The question is which of 10 indium vacancies has a defect formation energy of 3.9 eV, within 0.2 eV. The defect formation energy was calculated for one candidate at a time, with PET-OMat-S in UPET. For each candidate, the outward shift of the neighbours from earlier calculations is as follows.

```
candidate   crystal structure                                                                              defect  mean outward shift of neighbours (Å)
GaIn2As2P                  Cm                                 In vacancy (next to 3 As and 1 P), cell of 35 atoms                                 −0.30
AlGa2In2N5                R3m                                          In vacancy (site 2 of 2), cell of 39 atoms                                  0.11
MgIn2S4                spinel                                                        In vacancy, cell of 27 atoms                                  0.17
In2SbP                   P3m1                                 In vacancy (next to 1 P and 3 Sb), cell of 35 atoms                                 −0.49
GaIn2Sb3                 P3m1                                          In vacancy (site 1 of 2), cell of 23 atoms                                 −0.37
AlInO3                    R3m                                                        In vacancy, cell of 34 atoms                                  0.22
In4AsP3                   R3m  In vacancy (site 3 of 4), +1% biaxial strain in the (0001) plane, cell of 31 atoms                                 −0.18
In6SbAs2P3              P-4m2                                          In vacancy (site 2 of 3), cell of 23 atoms                                 −0.49
AlIn5N6                  P3m1                                          In vacancy (site 1 of 5), cell of 35 atoms                                  0.21
AlInAsP                   R3m                                                        In vacancy, cell of 27 atoms                                 −0.42
```

Among indium vacancies, a larger outward shift of the neighbours has generally gone together with a higher defect formation energy in earlier results. The selection here is guided accordingly.

1. The calculation for the In vacancy in AlIn5N6, the first candidate, gives 5.9 eV.
2. The value is too high. Moving to a smaller outward shift of the neighbours, the next candidate was the In vacancy in GaIn2As2P, with −0.30 Å, and it gave 3.1 eV.
3. Draw a straight line through the last two points. It reaches the target at an outward shift of the neighbours of roughly −0.15 Å. The In vacancy in In4AsP3, at −0.18 Å, is the closest match left. It gives 3.6 eV.
4. Since the result is below the target, I chose a crystal with a larger outward shift of the neighbours, namely the In vacancy in AlGa2In2N5 (0.11 Å), which gave 2.7 eV.
5. The rule of thumb failed for the In vacancy in AlGa2In2N5, whose result lies further from the target. Clearly the outward shift of the neighbours is not the only influence. Since the result is below the target, I chose a crystal with a larger outward shift of the neighbours, namely the In vacancy in MgIn2S4 (0.17 Å), which gave 3.9 eV.

That matches the target of 3.9 eV, so this crystal is the one looked for.